At which biaxial strain in its plane does the band gap of WS2 (single layer) come to 2.148 eV, within 0.040 eV? This is answered with HSE06@PBE in GPAW. The geometry of each crystal was relaxed beforehand, using PBE. The calculations cover only the settings 0, +1, +2 and +3 %.

The search starts at +2 %. This gives 1.889 eV. The value is too low. The direction is not yet known. A second run at +3 % gives 1.637 eV.

A linear estimate from the last two runs puts the target near +1.0 %. The closest available setting is +1 %, which gives 2.160 eV. That is within the tolerance, so no further run is needed.

The following table gives every run in this section, in the order in which it was carried out.

```
strain (%),band gap (eV)
2,1.889
3,1.637
1,2.160
```